## Screening crystals that contain palladium by density

Among 12 crystals that contain palladium, I looked for one with a density of 8.823 g/cm³, within 0.200 g/cm³. I calculated the density with PET-OMat-S in UPET 0.3.1, one candidate at a time.

I already had the mean atomic mass of each candidate. The list follows.

```
candidate           mean atomic mass (u)
FePd6Sb (P4/mmm)                   102.0
BaPd5 (P6/mmm)                     111.6
Co3Pd (Imm2)                        70.8
Co7PdSi4 (Pmm2)                     52.6
Fe5Co2Pd3 (P4/mmm)                  71.6
LiY3Mg2Pd2 (R-3m)                   66.9
Pd4Pt (R-3m)                       124.2
Co3NiPdPt (Pmm2)                    89.5
PdPt3Si4 (Cc)                      100.5
Mn2Ni5Pd (Pmmm)                     63.7
Mn3Pd3AsP2 (P-6)                    69.0
Pd4SeS7 (R3)                        60.8
```

I chose candidates using a trend from earlier results for crystals that contain palladium. Within this group, a higher mean atomic mass is mostly accompanied by a higher density.

I started with Pd4SeS7, whose density came out as 5.617 g/cm³. The result was below the target, so the next run was PdPt3Si4, with its higher mean atomic mass of 100.5 u. It gave 10.934 g/cm³. A linear estimate from the last two results points to a mean atomic mass of about 84.7 u. Among those left, Co3NiPdPt with 89.5 u comes closest, and its result was 11.836 g/cm³. With Co3NiPdPt the value moved away from the target, which the rule of thumb did not predict. The mean atomic mass is not the whole story, and I continued. To bring the value down, I turned to a crystal with a lower mean atomic mass. That was Mn2Ni5Pd, at 63.7 u, which gave 8.885 g/cm³. This crystal is the one I was looking for, so the search ends here.